The question was which of 14 crystals that contain barium had an elastic constant C11 of 296.3 GPa, within 10.0 GPa. The elastic constant C11 was calculated for one candidate at a time with PET-OMat-S+D3(BJ) in UPET 0.3.1. Earlier calculations had provided the volume per atom for every candidate. These values are given in the following table.

| candidate | structure | volume per atom (Å³) |
|---|---|---|
| BaSe | rock salt | 36.077 |
| BaO | rock salt | 21.598 |
| BaCaZr2O6 | P4/mmm | 14.411 |
| BaBeTe2 | P3m1 | 34.781 |
| BaZr2PbO6 | P4/mmm | 14.684 |
| Ba3Se2S | P-6m2 | 34.851 |
| BaBeS2 | P3m1 | 24.883 |
| BaMg2AsP | P4mm | 28.359 |
| BaCa2AsP | P4mm | 35.333 |
| Ba4Sb2O | I4/mmm | 36.121 |
| Ba4Bi2O | I4/mmm | 37.200 |
| BaSrZr2O6 | P4/mmm | 14.610 |
| Ba4As2O | I4/mmm | 32.952 |
| BaSr2AsP | P4mm | 40.120 |

For crystals that contain barium, a larger volume per atom had mostly coincided with a lower elastic constant C11 in earlier results, so candidates were selected with this in mind.

The first candidate was Ba4Sb2O, whose elastic constant C11 came out as 74.8 GPa. As the result lay below the target, BaSrZr2O6 was taken next for its smaller volume per atom of 14.610 Å³, and it gave 311.8 GPa. The last two results, joined by a straight line, pointed to a volume per atom of about 16.017 Å³. The nearest remaining candidate, BaZr2PbO6 with 14.684 Å³, gave 297.7 GPa. It was thus the crystal the search had aimed at, and no further candidates were examined.